Control of mean nearest-neighbour distance in CdPbSe2 (P6_3mc) by strain along [11-20] under uniaxial stress

At what strain along [11-20] under uniaxial stress does the mean nearest-neighbour distance of CdPbSe2 (P6_3mc) reach 2.714 Å, within 0.001 Å? Calculations with r2SCAN in VASP are used to answer this. Calculations are available only at -4.5, -3, -1.5 and 0 %.

We start at 0 %, which gives 2.722 Å. The value so far is too high. Since stretching a crystal usually moves its atoms apart, the next setting is -3 %, which gives 2.714 Å. The result lies within the tolerance, so the search stops here.